Our goal: tune the strain along [11-20] under uniaxial stress until the uniaxial stress of TaNb3N4 (P-6m2) comes to 6.17 GPa, to within 0.70 GPa. Each run is a PET-MAD-S 1.6 calculation done in UPET. The settings we can run are -1.6, -0.8, +0.8 and +1.6 %, and those are the only ones available to us.

First we try -0.8 %. The result is -3.65 GPa.

Here the physics tells us where to go: more stretching needs more tensile stress. Our value is too low, so we step to +1.6 % and get 6.17 GPa.

That is within the tolerance of the target, so the search ends here.